Candidates: 11 crystals of space group P3m1. Wanted: a volume per atom of 22.6 Å³, allowing 0.5 Å³. Each is calculated in turn with r2SCAN+rVV10 in VASP 6.6.1. The table gives the mean atomic mass of every candidate, already known before the search.

\begin{tabular}{lr}
\hline
candidate & mean atomic mass (u) \\
\hline
TiSnSe4 & 80.4 \\
LaLuO3 & 72.4 \\
TaSn3SeS7 & 70.0 \\
MgHfGe2O5 & 47.6 \\
MoSnTeSe3 & 96.5 \\
Mo3Ge2Sn3C4 & 69.8 \\
NbWTe3S & 115.3 \\
Ge5SnC2 & 63.2 \\
LaScO3 & 46.4 \\
AlB5Sb2N4 & 31.7 \\
Ga3B3P2N4 & 30.0 \\
\hline
\end{tabular}

Within crystals of space group P3m1, earlier results suggest that a higher mean atomic mass mostly means a larger volume per atom. Candidates picked with that in mind.

First candidate: MoSnTeSe3, volume per atom 25.1 Å³.

Since the last result is too high, tried TiSnSe4 (a lower mean atomic mass, 80.4 u) and got 24.6 Å³.

Result above target. Next candidate TaSn3SeS7, whose mean atomic mass of 70.0 u is lower. It gives 22.7 Å³.

This is the crystal sought (target 22.6 Å³). Search stopped after three runs.